This memo tracks a search: for W2MoO9 (P4/mmm), what pressure brings the lattice parameter a to 3.8205 Å within 0.0020 Å? Each run uses PBE in VASP 6.6.1. For this study, runs are limited to 0, 1.5, 3 and 6 GPa, with nothing in between.

Starting point: 0 GPa, which gives 3.8296 Å. So far the result is too high. We know that pressure usually shortens the lattice parameters, so that points to 1.5 GPa as the next setting. It gives 3.8212 Å. Close enough to the target of 3.8205 Å, so we are done after two runs.